**On the pressure required for a chosen elastic constant C12 in CsBr (CsCl type)**

This study identifies, by calculation, the pressure required for the elastic constant C12 of CsBr (CsCl type) to equal 25.67 GPa within 2.00 GPa. All runs use PBEsol as implemented in Quantum ESPRESSO. The search is restricted to the discrete settings 0, 2, 4 and 8 GPa.

At 0 GPa, the first run returns 8.19 GPa.

With the extreme setting yielding an insufficient value in the first run, the remaining candidates all lie on a single side. The subsequent calculation at 4 GPa returns 26.46 GPa. The target is reproduced within the tolerance, and the search terminates at this point.